## Which of the crystals of four elements has the wanted elastic constant C12?

The task is to find which of 13 crystals of four elements has an elastic constant C12 of 98.56 GPa, within 6.00 GPa. For this, the elastic constant C12 of one candidate after another is calculated with PBEsol, using the unnamed code. Earlier calculations have provided the volume per atom of all candidates. They are collected in the following table.

```
candidate    structure  volume per atom (Å³)
Sc2FeCoO6           R3                 10.27
TlAgHg2Te4       I-42m                 34.30
TaWSi2Ge2       P4/mmm                 14.57
TiRuPb2O6       P4/mmm                 12.02
Li2NbBiO6         P4/m                 12.02
B5SbAs3P           R3m                 13.98
Ga2AgAuO4        P-6m2                 11.94
Zr6AlSnC2        Fm-3m                 18.22
TiTaVN3            P-6                 10.21
MgCd5Te4Se2       P3m1                 31.95
La4FeRu3Si4      I-42m                 20.39
Li2WSiO6          P4/m                  9.46
Al5CuWMo        P4/mmm                 14.40
```

In earlier results for crystals of four elements, crystals with a larger volume per atom mostly showed a lower elastic constant C12. Candidates are therefore picked with this trend in mind. First, Al5CuWMo is calculated, and a value of 145.48 GPa is found. The value is too high. The next candidate is therefore La4FeRu3Si4, whose volume per atom of 20.39 Å³ is larger, and 32.73 GPa is found for it. If a straight line is drawn through the last two results, the target is expected at a volume per atom of about 16.89 Å³. The closest candidate left is Zr6AlSnC2 (18.22 Å³), for which 95.94 GPa is obtained. The crystal that was sought has thus been found.